Screening crystals of space group Fm-3m for a target elastic constant C12

Task: find which of 15 crystals of space group Fm-3m has an elastic constant C12 of 38 GPa, within 8 GPa. The elastic constant C12 is calculated for one candidate at a time, with LDA in VASP 6.6.1. Volume per atom for each candidate, known from earlier calculations:

```
candidate  volume per atom (Å³)
Li3Cd                     16.54
Tl2TeCl6                  25.70
SrHf2PbO6                 13.50
Li3Zn                     14.84
LiHf2BiO6                 13.10
Li3Ag                     15.14
Cs2NaFeF6                 15.25
LiPt7                     14.36
Sr2ZrSnO6                 13.42
BaSrTi2O6                 11.95
AlCu3                     11.64
Li3Mg                     18.89
BaSrZr2O6                 14.12
AlRu3                     13.33
BaSrHf2O6                 13.70
```

For crystals of space group Fm-3m, earlier results show a trend: those with a larger volume per atom mostly have a lower elastic constant C12. The search uses this.

1. First candidate: AlCu3. Its elastic constant C12 is 163 GPa.
2. Too high. Next is a crystal with a larger volume per atom: Li3Mg, at 18.89 Å³. It gives 20 GPa.
3. By a straight line through the last two results, the target lies near 17.98 Å³ in volume per atom. Li3Cd is closest at 16.54 Å³. It gives 26 GPa.
4. Linear estimate from the last two results: volume per atom near 11.84 Å³. Closest remaining candidate: BaSrTi2O6, at 11.95 Å³. Result: 116 GPa.
5. The last two results, on a straight line, point to a volume per atom of about 15.93 Å³. Cs2NaFeF6 (15.25 Å³) is nearest and gives 38 GPa.

This is the crystal in question, and the search is done.